We search 14 crystals of space group P-4m2 for an elastic constant C44 of 95.05 GPa, within 2.00 GPa, using r2SCAN calculations in GPAW, one candidate after another.

For each candidate, the formation energy was obtained in earlier calculations. The values are collected here.

```
candidate    formation energy (eV/atom)
Al4As3P                           -0.66
CsKMgSe2                          -1.03
TlCuS2                            -0.34
GaInP2                            -0.42
CdZnS2                            -0.90
CsKMgS2                           -1.03
CsKMgTe2                          -0.90
GaInAs2                           -0.41
Ga3CuAs2Se2                       -0.51
ZnCdSe2                           -0.79
TlCuTe2                           -0.19
Ga2SbP                            -0.30
Ge3C                               0.53
MgZn3Se4                          -1.00
```

For crystals of space group P-4m2, the formation energy and the elastic constant C44 mostly rise together in earlier results, with a higher formation energy going with a higher elastic constant C44. The choice below follows this. The first candidate is MgZn3Se4, with an elastic constant C44 of 34.52 GPa. That is too low, so the next candidate should have a higher formation energy: TlCuTe2, with -0.19 eV/atom. It gives 24.17 GPa. Against the rule of thumb, TlCuTe2 takes the result further from the target. Clearly formation energy is not the only factor, and the search continues. With the value below the target, Ge3C is chosen for its higher formation energy of 0.53 eV/atom. It yields 95.27 GPa. Since the result lies within the tolerance, the search is over and this crystal is the one sought.